We looked for the biaxial strain in the (0001) plane at which VC (WC type) has a mean nearest-neighbour distance of 2.0900 Å, to within 0.0020 Å, using WC in SIESTA 5.4.2. Calculations could be set up at -2, -1, 0, +1 and +2 % and at no other settings.

The search began at 0 %. The result was 2.1025 Å.
Because stretching a crystal usually moves its atoms apart and the last result was too high, the next setting followed directly: -1 %. Its run gave 2.0941 Å.
The step had been in the right direction but too small. A run further on, at -2 %, gave 2.0855 Å.
Results for -2 % and -1 %, two neighbouring settings, enclosed the target of 2.0900 Å. Both lay outside the tolerance, so the search stopped without a match. Of the two, -1 % was closer with 2.0941 Å, and a linear estimate put the target at about -1.5 %.